For SiC (P6_3mc), the task is to tune the biaxial strain in the (0001) plane until the strain normal to the plane is -0.226 %, within 0.040 %. Each setting is calculated with PBEsol in GPAW 26.7.0. The calculations can be done at -2, -1, +1 and +2 % and at no other settings.

The search begins at +2 %, with a result of -0.426 %.
Our current value was too low. Physics helps here: a crystal that is stretched in a plane usually gets thinner across it. That fixes the side of the next setting, +1 %, and the run there gave -0.218 %.
This result is inside the tolerance, so the search is complete.
For exactly -0.226 %, interpolation between the runs gives a setting of about +1.04 %.